Among 13 crystals of four elements, I want one whose effective hole mass is 1.453 mₑ, within 0.080 mₑ. I run PBE in Quantum ESPRESSO 7.5, one candidate after another. I start from the minimum direct gaps calculated earlier for each candidate.

| candidate | structure | minimum direct gap (eV) |
|---|---|---|
| LiYSeO | P3m1 | 1.85 |
| AlGa4As4P | Cm | 0.72 |
| HgWTeO6 | P-42_1m | 2.43 |
| YSc4AlN6 | C2 | 1.07 |
| MgZn2HgS4 | P3m1 | 0.97 |
| AlIn2As2P | Imm2 | 0.33 |
| HfZn2SiO6 | R3 | 3.40 |
| Pb2SbPO6 | Fm-3m | 2.19 |
| ZrHf2SiO8 | P-4m2 | 1.76 |
| RbLiNb2O6 | R3 | 4.02 |
| MgHf2CdO6 | R3 | 3.61 |
| CaLi3MnP3 | R-3 | 0.53 |
| Al2Ga3AsP4 | R3m | 1.33 |

My choice follows earlier results for crystals of four elements, in which the effective hole mass is mostly larger where the minimum direct gap is larger.

I begin with YSc4AlN6 and get an effective hole mass of 0.389 mₑ.

Below target. The next choice is Pb2SbPO6, with a larger minimum direct gap of 2.19 eV, giving 2.100 mₑ.

The last two results, joined by a straight line, point to a minimum direct gap of about 1.77 eV. I pick ZrHf2SiO8, at 1.76 eV, and get 1.467 mₑ.

This crystal fits, which ends the search.